Tuning the band gap of BaSrHf2O6 (Cmcm) by share of Hf replaced by Zr

We look for the share of Hf replaced by Zr that brings the band gap of BaSrHf2O6 (Cmcm) to 5.24 eV, within 0.02 eV, calculating each setting with HSE06 in VASP 6.6.1. All structures used here come from a prior relaxation with r2SCAN. Only the settings 0, 25, 50, 75 and 100 % are available, so the search is limited to these values.

We start at 75 % and get 5.03 eV.

Too low so far. To learn which way to move, we add a run at 50 %, which gives 5.13 eV.

From the last two runs, a linear estimate points to 22 %. Rounding to the nearest available setting, we run at 25 % and obtain 5.23 eV.

That result is close enough to the target of 5.24 eV, and we stop after three runs.